**Locating the strain along [110] under uniaxial stress at which BeTe (zinc blende) reached the desired transverse strain**

Calculations with LDA in GPAW were made to find at which strain along [110] under uniaxial stress the transverse strain of BeTe (zinc blende) would come to -0.27 %, with a tolerance of 0.05 %. Calculations could be performed at -2.4, -1.2, +1.2 and +2.4 %, and at these settings alone.

At +2.4 %, the first calculation yielded -0.52 %. The current result was too low. As a crystal that is stretched in one direction usually shrinks across it, the setting was moved to -1.2 %, where the value came out at 0.26 %. By a linear estimate through the last two points, the target lay at about +1.2 %. At +1.2 %, the nearest setting that could be used, the result was -0.26 %. With this value inside the tolerance, the search was complete after three runs.